### Finding a crystal with a chosen density of states near the Fermi level among crystals of space group C222

A density of states near the Fermi level of 0.219 states/eV per atom, to within 0.002 states/eV per atom, is sought among 8 crystals of space group C222. Each candidate in turn is calculated with HSE06 in the unnamed code. For each candidate, the mean nearest-neighbour distance is already known from previous calculations and is tabulated below.

```
candidate    mean nearest-neighbour distance (Å)
Ti2TaGe6                                  2.6490
Ti2VSi4Ge2                                2.5433
Ti2TaSi4Ge2                               2.5588
NbMo2Si6                                  2.5358
NbW2Si6                                   2.5408
Ti2NbSi4Ge2                               2.5605
V2Zn5Pt                                   2.7041
Ti2NbGe6                                  2.6522
```

Earlier results for crystals of space group C222 show that those with a larger mean nearest-neighbour distance mostly have a higher density of states near the Fermi level. This trend, which holds for crystals of space group C222, guides the choice of candidates.

The first calculation, for Ti2NbSi4Ge2, yields 0.241 states/eV per atom. The result is above the target, which points to a crystal with a smaller mean nearest-neighbour distance. NbMo2Si6, whose mean nearest-neighbour distance is 2.5358 Å, gives 0.220 states/eV per atom. The search therefore ends here, after two runs, with this crystal as the answer.